At which biaxial strain in the (010) plane does the in-plane stress of Li2AlGaO4 (C2/m) reach 8.771 GPa, within 1.000 GPa? Calculations with PET-OMAD-S+D3(BJ) in UPET 0.3.1 answer this. Calculations can be done for -3, -1.5, +1.5 and +3 % and for no other setting.

At -3 %, the first run yields -10.999 GPa. The value so far is too low. We know that more stretching needs more tensile stress. This points to -1.5 % as the next setting. It gives -5.150 GPa. A straight line through the two latest points suggests +2.1 %. Running at +1.5 %, as close as the settings allow, gives 4.584 GPa. The last two runs, joined by a straight line, hit the target near +2.8 %. The closest available setting is +3 %, which gives 8.774 GPa. The tolerance is met, so the search ends. It took four runs in total.